## Finding a target band gap among crystals that contain tin

Which of 10 crystals that contain tin has a band gap of 1.07 eV, within 0.04 eV? We calculate the band gap with r2SCANh in VASP, one candidate at a time. The structures come from an earlier relaxation with PBE+D3(BJ).

We already know the mean atomic mass of every candidate, as the table shows.

```
candidate          mean atomic mass (u)
SnCl4 (P2/c)                      52.10
PtSn3Se3S5 (Pm)                   79.04
SnS2 (Pa-3)                       60.94
SnS2 (CdI2 type)                  60.94
Sn2CO2 (I-4m2)                    56.29
SnS2 (P6_3mc)                     60.94
GeSn3Se3S5 (Pm)                   68.83
SnSe2 (CdI2 type)                 92.22
SnSeS (P3m1)                      76.58
SnS2 (Fd-3m)                      60.94
```

The choice follows a trend seen in earlier results for crystals that contain tin. Those with a higher mean atomic mass mostly have a smaller band gap.

For SnCl4, our first candidate, the band gap is 3.55 eV.

The value is too high. Next comes SnSe2, whose mean atomic mass of 92.22 u is higher, and it gives 1.09 eV.

The result lies within the tolerance of the target, which makes this the crystal we seek.